# Search over biaxial strain in the (110) plane for a chosen strain normal to the plane in GeSe2 (I-42d)

Runs with PBEsol in the unnamed plane-wave code are used to find the biaxial strain in the (110) plane at which GeSe2 (I-42d) has a strain normal to the plane of 1.65 %, to within 0.30 %. Calculations are available only at the following settings: -3, -1.5, +1.5 and +3 %.

Starting at +1.5 %, the result is −1.55 %.

The next run uses −1.5 % and gives 1.73 %. This choice follows from the value so far being too low, since a crystal that is stretched in a plane usually gets thinner across it.

That is close enough to 1.65 %, and no further runs are made. In total two runs were needed.

An interpolation between the runs places exactly 1.65 % at about −1.43 %.